In this part I wanted to find out which of 12 crystals that contain molybdenum has a minimum direct gap of 2.852 eV, within 0.100 eV. I calculated the minimum direct gap for one candidate at a time with PBE0@PBE in GPAW 26.7.0. Before these calculations, I had relaxed the crystal structures with rVV10.

For every candidate the mean atomic mass was known beforehand, as shown in the table.

| candidate | mean atomic mass (u) |
|---|---|
| WMoTe4 (P-6m2) | 131.7 |
| MoTe2 (P6_3/mmc) | 117.0 |
| WMoTe4 (Pmma) | 131.7 |
| W3MoS8 (P-6m2) | 75.3 |
| MoTe2 (R3m) | 117.0 |
| MoS2 (P6_3/mmc) | 53.4 |
| WMo3O12 (Pm) | 41.5 |
| W3MoSe8 (P-6m2) | 106.6 |
| WMoO6 (Pm) | 47.0 |
| MoSe2 (P6_3/mmc) | 84.6 |
| W3MoTe8 (P-6m2) | 139.0 |
| WMoTe4 (C2/m) | 131.7 |

I chose the next candidate based on earlier results for crystals that contain molybdenum, where a higher mean atomic mass usually comes with a smaller minimum direct gap. For W3MoS8, the first candidate, I got a minimum direct gap of 2.734 eV. Because the result was too low, I looked for a lower mean atomic mass and chose MoS2 at 53.4 u. I got 2.848 eV. I reached the target with MoS2 at 2.848 eV, after two runs.